**Finding a crystal with a set formation energy among crystals of space group Pm**

Which of 11 crystals of space group Pm had a formation energy of 0.26 eV/atom, within 0.06 eV/atom? We calculated one candidate after another with PBE in CP2K 2026.2. Each candidate's volume per atom, taken from earlier calculations, is given in the table.

```
candidate    volume per atom (Å³)
Co3NiSi2Ge2                  12.7
Ni2PdPtGe4                   15.4
Hf3Si3N8                     13.4
Hf2TiNiSi4                   15.4
Ni3PdGe4                     14.7
Pd3PtSi3Ge                   15.6
ZrNb3Si4                     16.1
SiGe5P8                      23.5
Si2Ge3SnPbC                  23.7
ScAl3N4                      11.5
NbSi2Ge4Pb                   22.4
```

We relied on a trend seen earlier for crystals of space group Pm, where those with a larger volume per atom mostly also had a higher formation energy. The first candidate was Si2Ge3SnPbC, with a formation energy of 0.34 eV/atom. This was too high, so the next candidate had a smaller volume per atom: SiGe5P8, at 23.5 Å³. It gave 0.22 eV/atom. This was the crystal being looked for, and the search ended there.